Screening zinc vacancies by defect formation energy

Target: a defect formation energy of 3.16 eV, tolerance 0.10 eV, among 12 zinc vacancies. The calculations use PBE in VASP and treat one candidate at a time. Earlier calculations give the outward shift of the neighbours of each candidate:

```
candidate   crystal structure                                                                defect  mean outward shift of neighbours (Å)
ZnCdSe2                   R3m                                          Zn vacancy, cell of 27 atoms                                   0.0
Zn4S3O                  P-43m                                          Zn vacancy, cell of 31 atoms                                   0.0
ZnCd2Te3                 P3m1                            Zn vacancy (site 2 of 2), cell of 35 atoms                                   0.0
MgZn3Cd2O6               P3m1                            Zn vacancy (site 3 of 3), cell of 35 atoms                                   0.5
ZnSe                 wurtzite  Zn vacancy, +2% biaxial strain in the (0001) plane, cell of 35 atoms                                   0.0
Zn4CdSeS4                 R3m                            Zn vacancy (site 1 of 4), cell of 29 atoms                                   0.0
Zn4CdS5                   R3m                            Zn vacancy (site 4 of 4), cell of 29 atoms                                   0.0
MgZn2O3                  P3m1                            Zn vacancy (site 2 of 4), cell of 35 atoms                                   0.3
Zn2CdS3                    R3                            Zn vacancy (site 2 of 2), cell of 23 atoms                                   0.0
Mg2ZnCdO4                  Cm                            Zn vacancy (site 1 of 2), cell of 31 atoms                                   0.2
Y3ZnTlP4                P-43m                                          Zn vacancy, cell of 35 atoms                                   0.2
ZnSiO3                   Imm2                                          Zn vacancy, cell of 29 atoms                                   0.1
```

The choice follows a trend seen in earlier results for zinc vacancies. Those with a larger outward shift of the neighbours mostly have a higher defect formation energy.

The candidate the Zn vacancy in MgZn3Cd2O6 goes first and gives 5.16 eV. Since the value is too high, we choose the Zn vacancy in Mg2ZnCdO4, whose outward shift of the neighbours is smaller at 0.2 Å. Its result is 5.77 eV. Against the rule of thumb, the Zn vacancy in Mg2ZnCdO4 lands further from the target. The outward shift of the neighbours is clearly not the only factor. Since the value is too high, we choose the Zn vacancy in ZnCdSe2, whose outward shift of the neighbours is smaller at 0.0 Å. Its result is 3.22 eV. The target is met by the Zn vacancy in ZnCdSe2, at 3.22 eV.